Using PBEsol in VASP 6.6.1, we calculate the maximum atomic spin moment of 9 films with (11-20) faces that contain arsenic one by one until we find a value within 0.08 μB of 2.74 μB. For each candidate we already have the density of states near the Fermi level from previous calculations, as listed here:

```
candidate          crystal structure                    film  DOS within 0.2 eV of the Fermi level (states/eV per atom)
SrMn2As2(11-20)                P-3m1                   5.9 Å                                                      0.601
MnNiAs2(11-20)                     –  7 Å, Mn at the surface                                                      0.664
Fe2AsI(11-20)                  P-6m2                   3.7 Å                                                      1.130
CrNiAs2(11-20)                     –  7 Å, Cr at the surface                                                      0.792
Ce2AsP(11-20)                   R-3m                   4.1 Å                                                      3.466
Fe2Ni2AsP(11-20)                R-3m                   5.6 Å                                                      0.959
Ba2CoPdAs2(11-20)                  –  9 Å, Co at the surface                                                      0.890
MnAsO3(11-20)                    R3m                  10.9 Å                                                      0.167
Mn2BiAs(11-20)                 P-6m2                   7.6 Å                                                      0.557
```

Among films with (11-20) faces that contain arsenic, a higher density of states near the Fermi level has mostly gone with a smaller maximum atomic spin moment in earlier results, and this guides which candidate to try next. The calculation for MnNiAs2(11-20), our first candidate, returns 2.38 μB. Since the value is too low, the next choice is MnAsO3(11-20), whose density of states near the Fermi level of 0.167 states/eV per atom is lower. It yields 3.70 μB. According to a straight line through the two most recent results, the target corresponds to a density of states near the Fermi level of about 0.528 states/eV per atom. The candidate closest to this value is Mn2BiAs(11-20), with 0.557 states/eV per atom, and it produces 3.25 μB. That is above the target, so the next candidate should have a higher density of states near the Fermi level: SrMn2As2(11-20), whose density of states near the Fermi level is 0.601 states/eV per atom. It gives 2.77 μB. That meets the requirement, and this crystal is the one the search was after. The search took four runs.